The task is to find the pressure that gives CrCoBr4 (Cmmm) a volume per atom of 20.4 Å³, to within 0.1 Å³. The volume per atom is calculated with PBEsol in Quantum ESPRESSO 7.5. Runs are possible at 0, 2, 4 and 6 GPa and at no other setting.

A first calculation at 0 GPa gives 22.5 Å³.

The value so far is too high. It is known that pressure lowers the volume per atom. The next setting is therefore 2 GPa, on the side this points to. It gives 21.6 Å³.

A straight line through the last two runs reaches the target at about 4.7 GPa. The nearest available setting is 4 GPa, and it gives 21.0 Å³.

The last two runs define a straight line. It meets the target at roughly 6.0 GPa, so the next run is at 6 GPa. The value is 20.4 Å³.

The tolerance is satisfied. The search therefore ends.